We want the pressure at which KScPb2O6 (Amm2) has a lattice parameter c of 6.0079 Å, give or take 0.0200 Å. The runs below use PET-OMat-S in UPET 0.3.1. You can't pick an arbitrary value here. Runs are possible only at 0, 4, 8 and 12 GPa.

The first run, at 0 GPa, gives 6.2644 Å. At this point the result is too high. The physics helps here: pressure usually shortens the lattice parameters. So 8 GPa is the sensible next step, and it returns 5.9945 Å. The result is within the tolerance around the target, which ends the search after two runs.